## Searching crystals that contain silicon for a wanted effective hole mass

To find which of 10 crystals that contain silicon has an effective hole mass of 1.55 mₑ, within 0.10 mₑ, we run r2SCAN calculations in the unnamed code on one candidate at a time. The structures themselves were relaxed with PBEsol, not with the method used for the values.

From earlier calculations we already know the band gap for each candidate:

```
candidate     structure  band gap (eV)
Si2GeSnO8          Imm2            3.4
Si4GeSn             P-1            0.6
ZrSiGe2O6          Pmm2            2.1
Mg3Si2GeP3N3       P31m            2.0
Zr4SiO10           R-3m            2.9
MgZn3Si4N8           P1            4.0
Si3N4              P31c            5.3
Si8GeSn3             P1            0.5
MnCd2SiO6         Fm-3m            0.9
Hf3Si3N8            P-6            2.8
```

Among crystals that contain silicon, a larger band gap mostly goes with a larger effective hole mass, according to earlier results. This helps us choose.

We start with Mg3Si2GeP3N3. Its effective hole mass comes out as 0.40 mₑ.

Too low. We pick a crystal with a larger band gap, Hf3Si3N8 (2.8 eV), and get 3.46 mₑ.

From the last two results, a linear estimate gives a band gap of about 2.3 eV. We take ZrSiGe2O6, the nearest remaining crystal at 2.1 eV, and get 0.60 mₑ.

After three runs, we stop. The results and the search rule point to a band gap between 2.1 eV and 2.8 eV for the wanted crystal. No candidate left untried has a value there. The nearest we found was 0.60 mₑ, for ZrSiGe2O6.